Target: a maximum zone-centre phonon frequency without LO shift of 351.89 cm⁻¹ (tolerance 0.50 cm⁻¹) for AlAs (zinc blende), adjusted through the biaxial strain in the (001) plane. Method: WC, GPAW 26.7.0. The computed settings are restricted to -1, -0.5, 0, +0.5 and +1 %.

Starting at 0 %, the calculation gives 353.86 cm⁻¹. The result lies above the target. A second run at -1 %, needed to establish the direction, gives 359.58 cm⁻¹.

A linear estimate based on the last two runs gives about +0.34 %. Of the available settings, +0.5 % is closest. It yields 352.22 cm⁻¹. The run at +0.5 % gives 352.22 cm⁻¹, which meets the target of 351.89 cm⁻¹. The search required three runs.